Calculations with r2SCAN in the unnamed plane-wave code were used to determine at which biaxial strain in the plane normal to [110] the volume per atom of Rh (fcc) comes to 13.58 Å³, within 0.04 Å³. Runs are available at -0.82, 0, +3.46 and +3.58 % and at no other settings, which means the setting in question can only be one of these.

At 0 %, the first value obtained is 13.72 Å³. It is known that stretching a crystal usually gives it more volume. With the current value too high, this pointed the search toward -0.82 %, and the run there gave 13.57 Å³. Since the value is within the tolerance, the search ends at this run, having used two runs in total.